# Adjusting biaxial strain in the (001) plane to reach a target minimum direct gap in Ba2TaBiO6 (C2/m)

At which biaxial strain in the (001) plane does the minimum direct gap of Ba2TaBiO6 (C2/m) reach 2.589 eV, within 0.010 eV? Calculations with optB88-vdW in CP2K answer the question. The geometries come from an earlier relaxation with PBEsol. Calculations are available only at -1, -0.5, 0, +0.5 and +1 %.

The search begins at +1 %, which gives 2.686 eV.

At the first setting, which lies at the edge of the range, the value was too high. The search continues on the only side left, with +0.5 %, and the result is 2.654 eV.

By a linear estimate from the last two runs, the target lies at about -0.52 %. The closest setting that can be used is -0.5 %, and it gives 2.531 eV.

Drawing a straight line through the last two results puts the target near -0.03 %. The run is made at 0 %, the nearest available setting, and gives 2.592 eV.

With 2.592 eV at 0 %, the target is met. The search needed four runs.

All the runs described above are collected in the following table, in the order they were carried out.

\begin{tabular}{lr}
\hline
strain (\%) & minimum direct gap (eV) \\
\hline
1 & 2.686 \\
0.5 & 2.654 \\
-0.5 & 2.531 \\
0 & 2.592 \\
\hline
\end{tabular}